We want to know at which pressure the volume per atom of TaPt2Te6 (C2/m) comes to 26.7 Å³, allowing a deviation of 0.1 Å³. Calculations with rev-vdW-DF2 in VASP give the answer. Calculations are available at 0, 1.5, 3 and 4.5 GPa and at no other settings.

The search begins with a run at 4.5 GPa, which gives 24.6 Å³. At this point the value is too low. It is known that pressure lowers the volume per atom, so the search moves to 1.5 GPa. The result there is 25.8 Å³. A straight line through the last two runs reaches the target at about -0.7 GPa. The nearest available setting is 0 GPa, which gives 26.7 Å³. That is close enough to 26.7 Å³, and no further runs are needed.